The goal is a mean nearest-neighbour distance of 2.6228 Å for ZnHgTeSe (Pmm2), within 0.0008 Å. We vary the biaxial strain in the (100) plane and calculate each setting with PBE in CP2K 2026.2. The workflow accepts only -1, -0.5, 0, +0.5 and +1 % as settings, so the answer has to come from this list.

We start at 0 % and get 2.6267 Å. With the value too high, we turn to −1 %, because stretching a crystal usually moves its atoms apart. This run gives 2.6188 Å. A straight line through the last two runs reaches the target at about −0.49 %. The nearest available setting is −0.5 %, which gives 2.6226 Å. This meets the target of 2.6228 Å within the tolerance, which ends the search after three runs.

All runs from this page appear in the following table in the order in which they were made.

```
strain (%)	mean nearest-neighbour distance (Å)
0	2.6267
-1	2.6188
-0.5	2.6226
```